### Crystals that contain selenium: selection by formation energy

Calculations with r2SCAN in VASP, made for one candidate at a time, are used to identify which of 13 crystals that contain selenium has a formation energy of −0.53 eV/atom, within 0.03 eV/atom.

Each candidate's mean atomic mass, known beforehand, is given in the following table.

| candidate | structure | mean atomic mass (u) |
|---|---|---|
| LuScAl2Se6 | P2_1/c | 74.77 |
| ZnHg3Se4 | Cm | 122.88 |
| Li2AlGaTeSe3 | P1 | 59.39 |
| Al2Cu2TeSeS2 | P1 | 56.47 |
| GePb3Se4 | P4/mmm | 126.26 |
| AlGaCu2Se4 | I-4 | 67.46 |
| MgCdSe2 | R3m | 73.66 |
| Cd2TeSe | C2 | 107.85 |
| Cd3SeO2 | P-3m1 | 74.70 |
| SnPb2Se2S | I4mm | 120.52 |
| SnPb7Se4S4 | Cmmm | 125.83 |
| SnSeS | I2_12_12_1 | 76.58 |
| Cd3Hg2Se2S3 | R3m | 99.25 |

Earlier results for crystals that contain selenium show that those with a higher mean atomic mass mostly have a higher formation energy, and this guides the choice.

Calculation begins with SnPb7Se4S4, which gives −0.65 eV/atom. The value is below the target. Moving to a higher mean atomic mass, the search turns to GePb3Se4 (126.26 u), which gives −0.52 eV/atom. The result matches the target of −0.53 eV/atom within the tolerance, so this is the crystal that was looked for.